**Effective electron mass among crystals of four elements**

Using r2SCAN in VASP, we calculate the effective electron mass of 16 crystals of four elements one by one until we find an effective electron mass of 0.11 mₑ within 0.02 mₑ.

From earlier calculations we have the following values of band gap for the candidates.

```
candidate     structure  band gap (eV)
Na3AgC2O6         P-6m2            2.1
AlInCu2Te4          I-4            1.0
CsRbGe2Br6           Pm            3.5
Al3Ga2InN6           Cm            2.5
AlGaCdTe4           I-4            1.9
Cd2GeSn2O8         C2/m            1.3
CsRb3Pb4Br12      Im-3m            2.0
Cs2SiCl2F4       I4/mmm            6.2
Rb2Cu2TeSe         P4mm            0.8
AlInB2N4             Cm            1.4
MgSiSnO5           Amm2            3.0
CsKCdSe2          P-4m2            1.2
LaScZnO4           I4mm            0.8
CdAg2SnS4          Ama2            0.4
Al2CuAsSe2        I-4m2            1.2
Ga4CdSb4Se          R3m            0.4
```

In earlier work on crystals of four elements, crystals with a larger band gap mostly had a larger effective electron mass. We rely on this trend, within crystals of four elements, to pick the next candidate.

The first calculation, for MgSiSnO5, gives 0.38 mₑ. The value exceeds the target, so AlInCu2Te4, with a smaller band gap of 1.0 eV, comes next and gives 0.11 mₑ. This is the crystal that meets the target of 0.11 mₑ, so the search is complete.